We seek the strain along [001] under uniaxial stress at which NdMn2Si2 (I4/mmm) has a volume per atom of 15.705 Å³, to within 0.010 Å³. The volume per atom is calculated with PBEsol using VASP. Consider only -2, -1, 0, +1 and +2 %, since runs at any other setting are not possible here.

Start with 0 %. The result is 15.679 Å³. The value so far is too low. Since stretching a crystal usually gives it more volume, the next setting is +2 %. It gives 15.807 Å³. The target lies between the results at 0 % and +2 %. The next run is therefore at +1 %, between them. It gives 15.744 Å³. The search ends without a setting that meets the target 15.705 Å³. The results for the neighbouring settings 0 % and +1 % bracket it, yet both lie outside the tolerance. Setting 0 % comes closest, with 15.679 Å³. By linear interpolation, the target would be reached at about +0.4 %.